**A crystal with a chosen effective hole mass from among crystals of three elements**

We seek, among 9 crystals of three elements, a crystal with an effective hole mass of 0.464 mₑ to within 0.020 mₑ. Each candidate is calculated in turn with PBEsol, using VASP.

As a starting point, the following table lists the minimum direct gap for each candidate, as known from earlier calculations.

```
candidate         structure  minimum direct gap (eV)
In2IBr                 Amm2                    0.876
Na3BrCl2              P-6m2                    3.848
Ga3SbP2                Imm2                    0.643
Al2GaSb3               Imm2                    0.895
Al3BAs4                Amm2                    0.396
KSnF3      cubic perovskite                    1.487
ScInN2               P4/nmm                    0.521
MgSnAs2               I-42d                    0.472
CsAu3O2               P-3m1                    1.752
```

Among crystals of three elements, a larger minimum direct gap has mostly gone together with a larger effective hole mass in earlier results. The search makes use of this tendency.

1. The search starts with KSnF3, and the result is 0.205 mₑ.
2. Since the result falls short of the target, we turn to a larger minimum direct gap and take CsAu3O2, with 1.752 eV, which gives 0.468 mₑ.

The value lies within the tolerance, so this is the crystal the search was meant to find.